A search of crystals of space group Pm for a target effective electron mass

We wish to identify which of 8 crystals of space group Pm comes within 0.04 mₑ of an effective electron mass of 1.24 mₑ. Each candidate is calculated separately in SIESTA with AM05. Earlier calculations have already given the minimum direct gap of every candidate. These values are collected in the following table.

\begin{tabular}{lr}
\hline
candidate & minimum direct gap (eV) \\
\hline
AlGa3In4N8 & 0.52 \\
SiGe2Sn3N8 & 0.91 \\
Na2PNO6 & 2.91 \\
Cs2PNO6 & 3.05 \\
ZnBe3SO3 & 1.74 \\
Hf3SiGe2N8 & 1.98 \\
ZnBe3SeO3 & 0.68 \\
Cs2GeSnCl6 & 3.32 \\
\hline
\end{tabular}

Among crystals of space group Pm, a larger minimum direct gap has mostly gone together with a larger effective electron mass in earlier results. This helps us decide which candidate to try next.

A first calculation is made for AlGa3In4N8. The result is 0.08 mₑ. Because this is too low, the next run is for Hf3SiGe2N8, a crystal with a larger minimum direct gap (1.98 eV). It yields 0.43 mₑ. Since the value is too low, the next candidate should have a larger minimum direct gap. We take Cs2PNO6 (3.05 eV) and find 1.23 mₑ. Its value matches the target of 1.24 mₑ within the tolerance, so this crystal is the one we sought.